Exercise: which of 11 crystals of space group P2/m that contain tungsten has a shear modulus of 126 GPa, within 5 GPa? The shear modulus is calculated one candidate at a time with PET-OMat-S in UPET. Values of formation energy for the candidates, known from earlier calculations, are given in the table.

```
candidate	formation energy (eV/atom)
TaW7	-0.0437
WMo3N4	-0.4369
Ta8NbWC10	-0.5380
TaNbW2C4	-0.1663
Ta7W	-0.0129
HfW2N3	-0.4776
CoNiW2Si8	-0.1185
ZrW2Mo	0.0749
VWCN	-0.4195
Ti2TaNbW4	-0.0224
Al3WN4	-0.7074
```

Earlier results for crystals of space group P2/m that contain tungsten show that those with a higher formation energy mostly have a lower shear modulus. This guides the choice of the next candidate.

The first run concerns Ta8NbWC10 and gives 173 GPa. The result exceeds the target. We therefore choose WMo3N4, whose formation energy is higher (-0.4369 eV/atom), and obtain 218 GPa. The rule of thumb fails for WMo3N4: its result is further from the target. The formation energy does not account for everything, so the search goes on. A higher formation energy is called for, as the last value was too high. For TaW7, with a formation energy of -0.0437 eV/atom, the calculation gives 125 GPa. The condition is satisfied, and the search is complete after three runs.